The task was to identify, among 9 films with (11-20) faces, a crystal with an ionisation energy of 4.20 eV ± 0.09 eV. I calculated candidates one by one using PBEsol in CP2K 2026.2. The geometries come from a prior relaxation with PBE. Earlier calculations provide the band gap for all candidates. I list them here.

| candidate | crystal structure | film | band gap (eV) |
|---|---|---|---|
| GePb3C2(11-20) | P3m1 | 4.0 Å | 0.509 |
| Al3GaPN3(11-20) | P3m1 | 6.6 Å | 1.441 |
| AlN(11-20) | wurtzite | 9.4 Å | 2.887 |
| LiCuHBr(11-20) | R3m | 5.6 Å | 2.284 |
| La2AgIrSb2(11-20) | R3m | 7.1 Å | 0.311 |
| SrIn2As2(11-20) | P6_3/mmc | 8.6 Å | 0.185 |
| AlGa4Sb5(11-20) | R3m | 8.8 Å | 0.557 |
| CdHgTeS(11-20) | P3m1 | 8.9 Å | 1.039 |
| MgSiO3(11-20) | R3c | 7.3 Å | 3.346 |

For films with (11-20) faces, earlier results show that a larger band gap mostly goes with a higher ionisation energy, and I choose the next candidate on that basis.

Starting candidate: SrIn2As2(11-20), result 3.65 eV.

The result is below the target. Next came CdHgTeS(11-20), with a larger band gap of 1.039 eV, which gave 5.32 eV.

By a linear estimate from the last two results, the target corresponds to a band gap near 0.466 eV. The closest candidate left is GePb3C2(11-20), at 0.509 eV. It gave 4.66 eV.

The result is above the target. Next came La2AgIrSb2(11-20), with a smaller band gap of 0.311 eV, which gave 3.71 eV.

I stopped after four runs without finding the crystal. Given the search rule and my results, its band gap should lie between 0.311 eV and 0.509 eV, and every untried candidate falls outside that range. The best I reached was 4.66 eV for GePb3C2(11-20).